### Finding the pressure that gives NbVO5 (Cm) a chosen change in volume per atom

This section looks for the pressure at which NbVO5 (Cm) has a change in volume per atom of -10.87 %. A deviation of 0.30 % is allowed. The calculations use PBE in CP2K. Runs are possible only at the following settings: 4, 8, 12 and 16 GPa.

The first calculation is at 4 GPa. The result is -4.13 %. A value above the target at the end of the range leaves only one direction open. The run with 12 GPa comes next and gives -9.03 %. Following a straight line through the last two points, the target lies near 15.0 GPa. The next run is therefore at 16 GPa. It gives -10.91 %. This result is within the tolerance of the target. The search ends here.